Which of 11 sulfur-doped crystals that contain phosphorus has a maximum gap near the Fermi level of 0.396 eV, to within 0.030 eV? The maximum gap near the Fermi level is calculated with PBE in VASP, one candidate at a time. The change in volume per atom of every candidate is already known from earlier calculations. The values are these.

| candidate | crystal structure | defect | change in volume (%) |
|---|---|---|---|
| InP | zinc blende | S-doped, cell of 32 atoms | 1.244 |
| B2PN | Cm | S-doped, cell of 24 atoms | 5.324 |
| GaInP2 | R3m | S-doped, cell of 28 atoms | 1.188 |
| Ga3InP4 | R3m | S-doped, cell of 32 atoms | 1.123 |
| Al3InAs3P | R3m | S-doped, cell of 48 atoms | -0.040 |
| Al2GaAs2P | P3m1 | S-doped, cell of 24 atoms | -0.439 |
| AlGa4As4P | R3m | S-doped, cell of 30 atoms | 0.702 |
| Ga2InAsP2 | I-4m2 | S-doped, cell of 30 atoms | 0.484 |
| Al3InAs2P2 | Pm | S-doped, +2.4% biaxial strain in the (001) plane, cell of 32 atoms | -0.444 |
| Al4GaAsP4 | Cm | S-doped, cell of 30 atoms | -0.522 |
| BP | I-4m2 | S-doped, +1.6% biaxial strain in the (001) plane, cell of 32 atoms | -0.782 |

For sulfur-doped crystals that contain phosphorus, earlier results link a larger change in volume per atom with a smaller maximum gap near the Fermi level in most cases. That trend steers the choice of candidate.

1. Starting with S-doped Al3InAs2P2, the result is 0.958 eV.
2. Since the value is too high, S-doped InP is chosen for its larger change in volume per atom of 1.244 %. Its result is 0.329 eV.
3. Linear estimate from the last two results: a change in volume per atom of about 1.064 %. The closest remaining candidate is S-doped Ga3InP4, at 1.123 %. It gives 0.537 eV.
4. Above the target, so the search moves to a larger change in volume per atom. S-doped GaInP2, with 1.188 %, gives 0.388 eV.

This is the crystal in question, and the search ends.